Aim: to find the biaxial strain in the (0001) plane at which the density of states near the Fermi level of Ge7Sn (R3) reaches 0.32 states/eV per atom, within 0.01 states/eV per atom. Method: SCAN calculations in GPAW. The crystal structures had been relaxed beforehand with PBE. The available settings are limited to 0, +1.2, +2.4 and +3.6 %, and each run uses one of these.

The first run is made at +1.2 % and gives 0.24 states/eV per atom.

With the result below the target and only one point available, a probe at +3.6 % follows and yields 0.32 states/eV per atom.

That lies within the tolerance, and no further runs are needed.